## Finding the share of In replaced by Y that gives NaInS2 (R-3m) the refractive index we want

Suppose we want the refractive index of NaInS2 (R-3m) to be 2.422, give or take 0.006. What share of In replaced by Y is needed? Calculations with PBEsol, using VASP, will tell us. We are limited to a fixed set of settings here, namely 0, 33.3, 66.7 and 100 %, so no other values can be chosen.

We begin at 100 %, which gives 2.322. Our first run sat at one end of the range of settings, and the value it gave was too low. The only way forward is towards the other end, so we try 66.7 % next and obtain 2.397. That step was in the right direction but fell short, so we continue to 33.3 %, which gives 2.426. This is within the tolerance, so the search ends here. For the record, interpolation between the runs puts exactly 2.422 at about 37.9 %.